Using the unnamed code and r2SCAN, a series of runs was performed on Cs4GeSnCl12 (R-3m) to locate the share of Cl replaced by I at which its density equals 4.487 g/cm³ within 0.050 g/cm³. Calculations are available only at 0, 8.3, 58.3, 91.7 and 100 %.

The value obtained at 0 %, the starting point, is 3.378 g/cm³.

With the first run at the outermost setting and its value too low, only settings on the opposite side are left to consider. The next run, at 8.3 %, gives 3.480 g/cm³.

Fitting a straight line to the two most recent points suggests about 90.2 %. The closest setting that can be used is 91.7 %, where the result is 4.476 g/cm³.

The tolerance is satisfied with this run, which concludes the search after three runs.